Search among films with (010) faces that contain nitrogen for a target ionisation energy

Target: an ionisation energy of 5.75 eV, within 0.07 eV. Candidates: 9 films with (010) faces that contain nitrogen. Method: LAK in VASP, one candidate per run. Structural relaxation was done in advance, with r2SCAN. Known values of the band gap, from previous calculations, for all candidates:

```
candidate       crystal structure    film  band gap (eV)
Al2GaInN4(010)                 Cm   8.1 Å          1.948
ScAl5N6(010)                 C2/m  13.2 Å          1.383
Al3AsPN(010)                 Imm2   7.4 Å          1.232
Sc4AlN5(010)                 Immm   6.7 Å          1.089
B4PN3(010)                     Cm   6.8 Å          1.841
BaCSNCl(010)               P2_1/m   4.6 Å          4.641
NaNO2(010)                   Imm2  13.6 Å          2.337
InAlN2(010)                Pna2_1  10.0 Å          1.747
MgSiN2(010)                Pna2_1  16.2 Å          3.603
```

The search is guided by earlier results for films with (010) faces that contain nitrogen, in which a larger band gap mostly came with a higher ionisation energy.

Run 1: B4PN3(010), with an ionisation energy of 5.92 eV. The result exceeds the target. Next comes ScAl5N6(010), whose band gap is smaller at 1.383 eV. Result: 4.85 eV. Fitting a straight line to the last two points places the target near a band gap of 1.768 eV. InAlN2(010), with 1.747 eV, is nearest among those left and yields 5.70 eV. The crystal meets the criterion, so no further candidate is needed. Total: three runs.